Screening of crystals that contain hafnium by electronic permittivity

Among 11 crystals that contain hafnium, a crystal with an electronic permittivity within 0.1 of 4.0 is sought. Each candidate is calculated in turn with PBE, using the unnamed code.

Earlier calculations give the band gap for every candidate, as shown in the following table.

\begin{tabular}{lr}
\hline
candidate & band gap (eV) \\
\hline
HfO2 (Pbca) & 4.0 \\
HfSiO4 (I4\_1/amd) & 5.3 \\
HfPtSi (half-Heusler) & 1.3 \\
HfPbO3 (cubic perovskite) & 2.4 \\
HfTiO4 (I4\_1/amd) & 3.6 \\
HfSi2N4 (I-42d) & 2.9 \\
HfSi5N8 (I-4) & 3.3 \\
Zr3HfO8 (P-4m2) & 4.1 \\
HfSnO4 (Cmmm) & 2.2 \\
HfTi3O8 (P-4m2) & 2.4 \\
HfO2 (fluorite) & 3.7 \\
\hline
\end{tabular}

Among crystals that contain hafnium, a larger band gap has mostly gone with a lower electronic permittivity in earlier results, and the search uses this as a guide. The search begins with HfPtSi. Its electronic permittivity is 15.6. The value is too high, so we turn to HfSiO4, whose band gap is larger at 5.3 eV. Its result is 4.0. The crystal matches the target value 4.0 within the tolerance, which ends the search.